**Ga3AlAs4 (P3m1): setting minimum direct gap by pressure**

At which pressure does Ga3AlAs4 (P3m1) reach a minimum direct gap of 0.42 eV, within 0.02 eV? Runs with PBE in GPAW answer this. Runs are possible only at 0, 1, 2, 3 and 4 GPa.

First run at 3 GPa gives 0.67 eV. The value is above target. To find the direction, a second run at 2 GPa gives 0.59 eV. Drawing a line through the last two results gives about -0.1 GPa. At 0 GPa the result is 0.41 eV. That meets the target of 0.42 eV within tolerance. Search closed after three runs.